Problem: among 14 crystals of space group R-3m that contain sulfur, find one with a minimum direct gap within 0.1 eV of 2.9 eV. Method: LDA, in GPAW, calculating one candidate after another. To guide the search, we use the mean atomic mass of each candidate, which is already available:

```
candidate  mean atomic mass (u)
KLaS2                      60.5
CsBiS2                    101.5
Ba2SO                      80.7
RbLuS2                     81.1
CsLaS2                     84.0
RbBiS2                     89.6
CsLuS2                     93.0
NaYS2                      44.0
KYS2                       48.0
YAgS2                      65.2
RbScS2                     48.6
CsYS2                      71.5
RbYS2                      59.6
SnS2                       60.9
```

Earlier calculations on crystals of space group R-3m that contain sulfur show that the minimum direct gap mostly decreases as the mean atomic mass increases. This rule, which we apply only to crystals of space group R-3m that contain sulfur, guides the choice.

Starting with RbYS2, we find a minimum direct gap of 2.7 eV. Since the value is too low, we look for a lower mean atomic mass. RbScS2, at 48.6 u, gives 2.4 eV. Here the guide fails, since RbScS2 moved away from the target. The mean atomic mass is only part of the story, so we keep searching. We are below the target, so we move to NaYS2, with a lower mean atomic mass of 44.0 u. Its result is 2.9 eV. That matches the target of 2.9 eV, and the search is complete.